### Target mean nearest-neighbour distance for Ga2TeSe (single layer) and the share of Se replaced by S that gets there

We want the share of Se replaced by S that brings the mean nearest-neighbour distance of Ga2TeSe (single layer) to 2.4866 Å, give or take 0.0020 Å. Calculations with PBEsol, run in GPAW, are used to find it. For reference, the available settings are 0, 33.3, 66.7 and 100 %, and no others.

At 100 % the calculation returns 2.4703 Å. As the opening run used the end-most setting and the result was too low, the search can only go one way from here. 33.3 % gave 2.4857 Å. That is near enough to 2.4866 Å. Search finished after two runs.